Which strain along [100] under uniaxial stress gives BaCaZrHfO6 (Pm) the wanted minimum direct gap?

For BaCaZrHfO6 (Pm), the task is to find the strain along [100] under uniaxial stress at which the minimum direct gap comes to 3.76 eV, give or take 0.01 eV. The runs were done with PBEsol in VASP. One thing to be aware of is that the setting cannot be varied freely. Runs are possible at 0, +1, +2 and +3 % and at no other values.

Starting at 0 %, the value is 3.64 eV. Starting at an extreme setting has a useful consequence here: the value was too low, so every remaining candidate lies on the same side. The next run used +2 % and returned 3.72 eV. Drawing a straight line through the last two results puts the target at roughly +3.0 %. The closest setting I could use is +3 %, and it gives 3.76 eV. That is close enough to 3.76 eV, so no further runs were needed.